The hunt through crystals of three elements for a given band gap

The search covers 8 crystals of three elements, looking for one with a band gap of 5.0 eV, within 0.2 eV. Each candidate is calculated separately with HSE06 in the unnamed code. The structures themselves come from an earlier relaxation with PBEsol. For each candidate, the table below gives its mean atomic mass, which is known beforehand.

| candidate | structure | mean atomic mass (u) |
|---|---|---|
| LiScO2 | P4_12_12 | 20.97 |
| LiGaO2 | P4_12_12 | 27.17 |
| Al2GaN3 | P6_3mc | 27.62 |
| MnRuGe | P6_3/mmc | 76.21 |
| Si2SnC3 | Cmc2_1 | 35.15 |
| AlFe2Sn | Heusler | 64.35 |
| SiGeO4 | Cmmm | 27.45 |
| Ti2Ta3N5 | P-6m2 | 70.86 |

The search is guided by earlier results for crystals of three elements, in which a higher mean atomic mass usually came with a smaller band gap.

1. First up is Si2SnC3, which gives 3.4 eV.
2. Since the result is too low, the search turns to LiGaO2, whose mean atomic mass is lower at 27.17 u. Its result is 5.1 eV.

This is the crystal the search was looking for, found after two runs.